## Search for the biaxial strain in the (0001) plane that yields a target density in LaRe3Si2 (P6/mmm)

The biaxial strain in the (0001) plane required for the density of LaRe3Si2 (P6/mmm) to reach 12.05 g/cm³, within a tolerance of 0.02 g/cm³, is located by a series of PET-OMAD-S runs in UPET. The accessible settings were limited to 0, +1, +2 and +3 %, and no intermediate values were considered.

A value of 12.32 g/cm³ results from the initial calculation at 0 %. Because stretching a crystal usually lowers its density and the current value was too high, +1 % was chosen for the next run, giving 12.17 g/cm³. A linear estimate from the last two runs places the target near +1.8 %, so the closest available setting, +2 %, is used next and yields 12.04 g/cm³. With this value, the target of 12.05 g/cm³ is reached within the tolerance after three runs, and the search was stopped.